The aim is to find the strain along [001] under uniaxial stress at which the maximum zone-centre phonon frequency without LO shift of NbP (I4_1md) reaches 376.53 cm⁻¹, within 0.70 cm⁻¹. Calculations with PBE in GPAW are used to answer this. Calculations are available only at -1.5, 0, +1.5 and +3 %, so the question can be answered only for these settings.

For the first run, at 0 %, the value obtained is 382.61 cm⁻¹. Because the value exceeds the target and one run gives no direction, the next calculation is made at +3 %, with the result 372.87 cm⁻¹. From a straight line through the latest two points, the target is expected at about +1.9 %. The next run therefore uses +1.5 %, the closest available setting, and yields 376.22 cm⁻¹. In total three runs were needed, as this result falls within the tolerance.